Finding a crystal with a given minimum direct gap among crystals of space group P3m1 that contain arsenic

Which of 9 crystals of space group P3m1 that contain arsenic has a minimum direct gap of 0.9 eV, within 0.1 eV? I calculate the minimum direct gap with r2SCAN in GPAW, one candidate at a time. Before these calculations, I relaxed the crystal structures with PBE.

I start from the known mean atomic mass of the candidates, listed here.

\begin{tabular}{lr}
\hline
candidate & mean atomic mass (u) \\
\hline
Al4Ga2Sb4AsP & 70.0 \\
Ga2AsP & 61.3 \\
AlGa5As6 & 68.8 \\
In2AsP & 83.9 \\
AlGaSbAs & 73.3 \\
B3SbAsP & 43.3 \\
Al2AsP & 40.0 \\
Al2GaSb2As & 73.7 \\
GaInAsP & 72.6 \\
\hline
\end{tabular}

Earlier results for crystals of space group P3m1 that contain arsenic show that those with a higher mean atomic mass mostly have a smaller value of minimum direct gap. I use this to choose the next candidate. The first candidate is B3SbAsP, with a minimum direct gap of 1.6 eV. That is too high, so I take a crystal with a higher mean atomic mass next: Ga2AsP, whose mean atomic mass is 61.3 u. It gives 1.2 eV. The straight line through the last two results crosses the target at a mean atomic mass near 74.8 u. The nearest candidate still open is Al2GaSb2As, with 73.7 u, and its result is 0.5 eV. A linear estimate from the last two results gives a mean atomic mass of roughly 66.6 u. The closest remaining candidate is AlGa5As6 (68.8 u), which yields 0.8 eV. The result lies within the tolerance, so this crystal is the one sought.